Calculations with vdW-DF2 in SIESTA 5.4.2 seek the pressure at which the lattice parameter c of WMoO6 (Amm2) equals 5.65 Å, within 0.01 Å. Calculations are available only at 0, 1.5, 3, 4.5 and 6 GPa.

The first run is made at 0 GPa. The result is 5.68 Å.
So far the value was too high. The search moved to 3 GPa because pressure usually shortens the lattice parameters. This run gave 5.62 Å.
The last two runs define a straight line. It meets the target at about 1.5 GPa. The next run is at 1.5 GPa, the nearest setting. The result is 5.65 Å.
The value is within the tolerance of the target, so the search stopped.